In this part we want to find which of 11 crystals that contain nitrogen has a volume per atom of 9.51 Å³, within 0.30 Å³. The volume per atom is calculated for one candidate at a time with HSE06+D3(BJ) in the unnamed plane-wave code.

Here is the mean atomic mass of each candidate, which is known before the search starts.

| candidate | mean atomic mass (u) |
|---|---|
| HgH4C3I2N (P-1) | 46.22 |
| AgCNO (P2_1/m) | 37.47 |
| CuH12C4N20F2 (P4nc) | 11.33 |
| ZnH10C10Br4N2 (P2_1/c) | 20.12 |
| HgH4C3NF2 (P-1) | 26.61 |
| H3C8NOF2 (P2_1/c) | 11.14 |
| AgCSN (P2_1/m) | 41.49 |
| HgH4C3Br2N (P-1) | 37.68 |
| H5C5N3O (P-1) | 8.79 |
| W2N3 (P6_3/mmc) | 81.94 |
| H3C8N2O2 (P2_1) | 10.61 |

Previous results for crystals that contain nitrogen suggest that the mean atomic mass and the volume per atom tend to rise together: a higher mean atomic mass mostly means a larger volume per atom. We let this guide our choice. First we calculated AgCSN: 18.24 Å³. This is too high, so next we tried a crystal with a lower mean atomic mass: H5C5N3O, whose mean atomic mass is 8.79 u. It gives 9.59 Å³. That is close enough, so this is the one.